A screen of crystals that contain indium for a chosen Young's modulus

Which of 9 crystals that contain indium has a Young's modulus of 20.0 GPa, within 4.0 GPa? We calculate the Young's modulus with PET-OMat-S in UPET 0.3.1, one candidate at a time.

Each candidate's formation energy has been calculated before. The values are listed below.

| candidate | structure | formation energy (eV/atom) |
|---|---|---|
| AlIn5N6 | P31m | -0.198 |
| Ga2In2SbAs3 | Pm | -0.220 |
| InPb | CsCl type | -0.004 |
| ScVInC | P-6m2 | -0.456 |
| Al5GaInAs7 | Cm | -0.417 |
| In6SbAs5 | P3m1 | -0.203 |
| InTlCu2Se2S2 | P-4 | -0.346 |
| Ga2InAsP2 | I-4m2 | -0.313 |
| Sc3Al2InN6 | C2 | -1.255 |

Earlier results for crystals that contain indium give a useful rule. A higher formation energy mostly comes with a lower Young's modulus. So the formation energy guides the choice.

We start with Al5GaInAs7. The result is 92.4 GPa. The result is above the target. Next: a crystal with a higher formation energy, namely AlIn5N6 (-0.198 eV/atom). Result: 163.1 GPa. The result for AlIn5N6 moved away from the target. This goes against the rule of thumb. So formation energy is not all that counts. The search goes on. Since the result is too high, we choose a crystal with a higher formation energy. This is InPb, at -0.004 eV/atom. Its result is 17.9 GPa. This crystal meets the target of 20.0 GPa. The search ends after three runs.